A search is made among 9 crystals of three elements for an electronic permittivity of 3.560, within 0.100. One candidate at a time is calculated, with PBEsol in the unnamed code. Structures were relaxed beforehand with PBE, not with the method used here. Known band gap of the candidates, from previous calculations:

| candidate | structure | band gap (eV) |
|---|---|---|
| HfTi3O8 | P-4m2 | 2.350 |
| Zr3HfO8 | P-4m2 | 4.055 |
| ZrSiO4 | I4_1/amd | 4.536 |
| AlCuS2 | I-42d | 1.575 |
| PbZrO3 | P4mm | 2.143 |
| SrSb2O6 | P-31m | 2.731 |
| PbTiO3 | P4mm | 1.896 |
| CaSb2O6 | P-31m | 2.646 |
| PbSb2O6 | P-31m | 1.915 |

Earlier results for crystals of three elements show that those with a larger band gap mostly have a lower electronic permittivity. This was used to guide the choice.

For PbSb2O6, taken first, the electronic permittivity is 4.584.

Since the last value exceeds the target, a candidate with a larger band gap is chosen. CaSb2O6 (2.646 eV) gives 3.700.

Linear estimate: a band gap of about 2.762 eV. Nearest remaining candidate: SrSb2O6, at 2.731 eV. Result: 3.560.

This crystal is the one sought, and the search ends.